The search covers 16 crystals of space group Immm and seeks a shear modulus of 75.99 GPa, within 3.00 GPa. Each step is one MACE-MPA-0 calculation in MACE.

Earlier calculations give the volume per atom of each candidate:

| candidate | volume per atom (Å³) |
|---|---|
| Co4NiSi10 | 13.031 |
| WB4 | 8.643 |
| Co2Rh | 12.307 |
| TaNb2Al9 | 15.381 |
| Zr2AlSi2 | 16.962 |
| Th2CoN3 | 14.238 |
| AlIn2Fe3Co6 | 12.776 |
| K2MgO2 | 18.675 |
| Y2TaNbO8 | 13.674 |
| MnCo5NiPt | 11.874 |
| HfV3O8 | 10.960 |
| NiIr2Si6 | 14.910 |
| CoNi5Pt2 | 12.360 |
| CrReO4 | 10.813 |
| Mg2NiO3 | 9.611 |
| Zr3V2N5 | 11.069 |

The choice uses a trend from earlier results for crystals of space group Immm: where the volume per atom is larger, the shear modulus is mostly lower.

For NiIr2Si6, the first candidate, the shear modulus is 35.41 GPa.

The value falls short of the target, so the choice moves to a smaller volume per atom. Co2Rh (12.307 Å³) gives 104.00 GPa.

A straight line through the last two results puts the target at a volume per atom of about 13.370 Å³. Of those left, Y2TaNbO8 (13.674 Å³) is nearest and gives 72.06 GPa.

Drawing a straight line through the last two results gives a volume per atom of about 13.506 Å³. The closest remaining crystal is Co4NiSi10, at 13.031 Å³, with 70.65 GPa.

Here the rule of thumb fails: Co4NiSi10 moved the result away from the target. Volume per atom is not the whole story. The search goes on. Since the value is too low, the next candidate has a smaller volume per atom: AlIn2Fe3Co6, with 12.776 Å³. Result: 76.02 GPa.

This matches the target of 75.99 GPa, so this crystal is the one sought. The search ends after five runs.